I want the share of In replaced by Al at which InCuO2 (R-3m) has a maximum zone-centre vibration frequency of 653.2 cm⁻¹, to within 5.0 cm⁻¹. The runs are PBEsol calculations in the unnamed code. My calculations are restricted to 0, 33.3, 66.7 and 100 %, so the answer has to come from those runs.

The first setting I try is 66.7 %. Result: 725.1 cm⁻¹. The value is above the target, but one point is not enough to know which way to go. At 100 % I get 752.4 cm⁻¹. That went the wrong way, so I try 33.3 %, on the other side. It gives 690.3 cm⁻¹. That moved the right way but not far enough, so I go further, to 0 %. It gives 655.8 cm⁻¹. The run at 0 % gives 655.8 cm⁻¹, which meets the target. I stop here after four runs.

I list the runs above again in the table, in the order in which they were made.

| share replaced (%) | max. vibration at Γ (cm⁻¹) |
|---|---|
| 66.7 | 725.1 |
| 100 | 752.4 |
| 33.3 | 690.3 |
| 0 | 655.8 |